Which of the 13 crystals of space group R3 reaches a Young's modulus of 128 GPa, within 7 GPa, follows from calculations with SevenNet-0 in SevenNet, run for one candidate at a time. Each candidate already has a calculated formation energy from earlier work, listed here:

```json
[
  {"candidate": "LuScAlInO6", "formation energy (eV/atom)": -2.867},
  {"candidate": "Al3BiO6", "formation energy (eV/atom)": -2.472},
  {"candidate": "NaLiMgC2O6", "formation energy (eV/atom)": -1.958},
  {"candidate": "ScAl2SbO6", "formation energy (eV/atom)": -2.631},
  {"candidate": "GaIn2BiS6", "formation energy (eV/atom)": -0.439},
  {"candidate": "Mg2ZrSiO6", "formation energy (eV/atom)": -2.845},
  {"candidate": "KNaSb2O6", "formation energy (eV/atom)": -1.673},
  {"candidate": "LuYSc2O6", "formation energy (eV/atom)": -3.530},
  {"candidate": "NaNb2AgO6", "formation energy (eV/atom)": -2.127},
  {"candidate": "HfZn2GeO6", "formation energy (eV/atom)": -2.097},
  {"candidate": "Pd4Se5S3", "formation energy (eV/atom)": -0.246},
  {"candidate": "Ti2ZnCdO6", "formation energy (eV/atom)": -2.356},
  {"candidate": "Ti2AlBiO6", "formation energy (eV/atom)": -2.422}
]
```

In earlier results for crystals of space group R3, the Young's modulus is mostly lower when the formation energy is higher. The candidates are chosen with this in mind.

1. The search starts with Al3BiO6, whose Young's modulus comes out at 214 GPa.
2. Too high. A candidate with a higher formation energy follows, namely NaLiMgC2O6 at −1.958 eV/atom, and yields 64 GPa.
3. The last two results, joined by a straight line, point to a formation energy of about −2.177 eV/atom. NaNb2AgO6 (−2.127 eV/atom) lies nearest and gives 83 GPa.
4. That is too low, so the next candidate has a lower formation energy: Ti2AlBiO6, with a formation energy of −2.422 eV/atom. It gives 128 GPa.

The crystal therefore fits the target, which ends the search.